The target is a density of 3.28 g/cm³, with a tolerance of 0.20 g/cm³. There are 13 crystals of space group P3m1 to choose from. We calculate them one at a time, with PBEsol in VASP.

The table below lists the mean atomic mass of every candidate. These values are already known.

| candidate | mean atomic mass (u) |
|---|---|
| CeLuO3 | 72.62 |
| La2Zn3Ni3PdGe3 | 81.20 |
| ScAl2BN4 | 20.72 |
| AlIn2Sb2N | 85.69 |
| KYMgH6 | 17.60 |
| MgCd5Se3S3 | 76.62 |
| SiSn2Pb | 118.18 |
| AlGa5SbAs5 | 72.66 |
| Y2Sc3InN6 | 42.63 |
| Mg2TeSe | 63.80 |
| Al3GaIn2Sb6 | 92.57 |
| EuInCdSb2 | 124.54 |
| CoHg5O6 | 96.49 |

Here is a useful pattern from earlier results. Among crystals of space group P3m1, the density is mostly higher when the mean atomic mass is higher. This guides the search.

We start with EuInCdSb2. The calculation gives 7.09 g/cm³. This result is too high. So we pick a crystal with a lower mean atomic mass. We choose Mg2TeSe, whose mean atomic mass is 63.80 u. It gives 3.58 g/cm³. The value lies above the target. The next candidate should have a lower mean atomic mass. Y2Sc3InN6 has 42.63 u, and it gives 5.69 g/cm³. With Y2Sc3InN6, we got further from the target. The rule of thumb did not work here. Other things besides the mean atomic mass matter. The search goes on. To lower the result, we selected KYMgH6, whose mean atomic mass of 17.60 u was lower, and obtained 2.82 g/cm³. A linear estimate from the last two results places the target near a mean atomic mass of 21.61 u. The closest remaining candidate is ScAl2BN4, at 20.72 u, giving 3.35 g/cm³. That is a match. The crystal meets the target of 3.28 g/cm³, and the search ends after five runs.